The aim is to find the biaxial strain in the (010) plane at which the minimum direct gap of Zn2CdTe2Se (Cm) comes to 0.45 eV, within 0.02 eV. Calculations with vdW-DF2 in SIESTA are used for this. The crystal structures had been relaxed beforehand with a different method, r2SCAN. Calculations are possible at -2.4, -1.2, 0, +1.2 and +2.4 % and at no other settings.

The first run, at 0 %, gives 0.59 eV. Too high. With one run only, the direction is unclear, and a second run at -2.4 % is made. It yields 0.77 eV. Drawing a straight line through the last two results places the target at about +1.9 %. The run is made at +2.4 %, the nearest setting, and gives 0.28 eV. A straight line through the last two runs reaches the target at about +0.7 %. The nearest setting available is +1.2 %, which gives 0.44 eV. This is within the tolerance, and the search ends here.